# Finding a crystal with a given formation energy among crystals of space group Immm

Which of 11 crystals of space group Immm has a formation energy of -0.892 eV/atom, within 0.070 eV/atom? We calculate the formation energy one candidate at a time with r2SCAN in VASP.

Known values of mean atomic mass for all candidates:

```
candidate,mean atomic mass (u)
Sc2TaN3O,47.0
Zr3SiO8,35.8
Ca3Ga8,61.6
Sr2CuSO2,50.5
Ta2GeC,111.6
Mg5Cd2Se7,64.2
ScGa2N3,37.7
Hf2SN2,83.4
Ca2MgS3,33.4
HfTa2C3,96.1
RbO,50.7
```

Among crystals of space group Immm, a higher mean atomic mass has mostly gone with a higher formation energy in earlier results, and the search uses this as a guide.

A first run on Hf2SN2 yields -2.039 eV/atom.

Too low. Moving to a higher mean atomic mass, we try Ta2GeC (111.6 u) and get -0.203 eV/atom.

The linear estimate from the last two results is a mean atomic mass of about 101.0 u. HfTa2C3, with 96.1 u, is nearest among those left and gives -0.907 eV/atom.

Here the search ends, since this is the crystal that was looked for.